GaP (zinc blende): finding the biaxial strain in the (001) plane that gives a chosen mean nearest-neighbour distance

This section determines the biaxial strain in the (001) plane at which GaP (zinc blende) attains a mean nearest-neighbour distance of 2.3252 Å, with a tolerance of 0.0008 Å. All runs use PET-OMAD-S+D3(BJ) in UPET 0.3.1. Runs are possible at -1, -0.5, 0, +0.5 and +1 % and at no other setting.

At 0 %, the calculation yields 2.3327 Å.
The value so far is too high. It is known that stretching a crystal usually moves its atoms apart. The next setting is therefore −1 %, on the side this points to. It gives 2.3250 Å.
This value is close enough to the target of 2.3252 Å. No further run is needed.
The exact target of 2.3252 Å would lie at roughly −0.974 %, by interpolation between the runs.